Target: a strain normal to the plane of 0.96 % for Ni3Sn2 (Pnma), within 0.20 %. Variable: biaxial strain in the (001) plane. Method: PBEsol in the unnamed code. The settings at which a run can be performed are -2, -1, +1 and +2 %, and no intermediate values are available.

Starting point: −2 %, with a result of 1.76 %. +1 % is chosen next because the value so far is too high and a crystal that is stretched in a plane usually gets thinner across it. It gives −0.86 %. A straight line through the two latest results gives about −1.1 %. The nearest setting that can be used is −1 %. It gives 0.87 %. This meets the target of 0.96 % within the tolerance, and the search is complete after three runs.